Finding the uniaxial strain along z that gives GaN (wurtzite) the wanted volume per atom

I looked for the uniaxial strain along z at which GaN (wurtzite) has a volume per atom of 11.18 Å³, allowing 0.02 Å³ either way, using PBEsol in the unnamed plane-wave code. Please keep in mind that the runs are restricted to -3, -2.4, -1.8, -1.2, -0.6 and 0 %.

A first run at -1.2 % gave a value of 11.23 Å³. With the result too high, I relied on the fact that stretching a crystal usually gives it more volume. That points towards -3 %, which gave 11.03 Å³. A linear estimate from the last two runs places the target at about -1.65 %. I ran the nearest available setting, -1.8 %, and obtained 11.17 Å³. As this is within the tolerance, no further runs were needed. The search took three runs in total.